**Ag5Hg4 (I4/mmm): setting the mean nearest-neighbour distance by means of the share of Ag replaced by Pd**

The question is at which share of Ag replaced by Pd the mean nearest-neighbour distance of Ag5Hg4 (I4/mmm) reaches 2.93 Å, within 0.01 Å. Calculations with r2SCAN in VASP 6.6.1 provide the answer. Only the settings 0, 20, 60, 80 and 100 % can be examined, as the runs are restricted to these values.

Starting at 80 %, the calculation gives 2.82 Å. The value is too low, but the direction of the required change is not yet known. A calculation at 60 % gives 2.84 Å. The last step went in the right direction but not far enough, so the next calculation is made further on, at 20 %. It gives 2.87 Å. Continuing in the same direction, the calculation at 0 % gives 2.93 Å. This lies within the tolerance, and the search ended there.